**Screening crystals that contain oxygen for a target degree of spin polarisation near the Fermi level**

Here we search among crystals. There are 10 crystals that contain oxygen to choose from. We want a degree of spin polarisation near the Fermi level of 99.8 % (within 2.0 %). Each calculation uses SIESTA with vdW-DF2 and covers one candidate. The structures used here were not relaxed with the same method. They had been relaxed with PBE first.

To guide the choice, we use the mean atomic mass. It is known for all candidates, as listed below.

```
candidate,mean atomic mass (u)
La2CoO4 (I4/mmm),57.25
CsTiSeO (Pmm2),68.94
TiVO4 (Cmmm),27.13
VO2 (P4_2/mnm),27.65
YTiO3 (P6_3/mmc),36.95
RbTiSeO (Pmm2),57.08
YTiO3 (R-3c),36.95
KTiSeO (Pmm2),45.48
La2CrO4 (I4/mmm),56.26
La2NiO4 (I4/mmm),57.22
```

We can use a trend seen in crystals that contain oxygen. Those with a higher mean atomic mass mostly have a lower degree of spin polarisation near the Fermi level. Our first calculation is for RbTiSeO. It gives 91.9 %. To bring the value up, the next candidate has a lower mean atomic mass: KTiSeO (45.48 u). The result is 95.6 %. With the result below the target, the search moved to YTiO3 (P6_3/mmc), whose mean atomic mass is lower at 36.95 u, and obtained 51.1 %. The result for YTiO3 (P6_3/mmc) moved away from the target. This goes against the rule of thumb. So the mean atomic mass is not all that counts. We carry on. Since the value is too low, a crystal with a lower mean atomic mass is chosen next. This is TiVO4, with 27.13 u, and it gives 99.9 %. This crystal meets the target, 99.8 %, and we stop after four runs.